This section searches for the biaxial strain in the (001) plane that gives TiRh (P4/mmm) a Fermi velocity of 3.869 ×10⁵ m/s, with a tolerance of 0.020 ×10⁵ m/s. All runs use G0W0@PBEsol, as implemented in VASP. All calculations start from structures relaxed with r2SCAN. The available settings are limited to -2, -1, 0 and +2 %.

At 0 %, the first run yields 3.734 ×10⁵ m/s. This falls short of the target. A second run at −1 % is needed to find the direction, and it gives 3.813 ×10⁵ m/s. The last two runs, joined by a straight line, point to about −1.7 %. At −2 %, the nearest available setting, the result is 3.924 ×10⁵ m/s. Between the adjacent settings −2 % and −1 % the result crosses 3.869 ×10⁵ m/s, but neither run is within the tolerance. Of the two, −2 % comes closest with 3.924 ×10⁵ m/s. Interpolating linearly, the target would be reached near −1.5 %.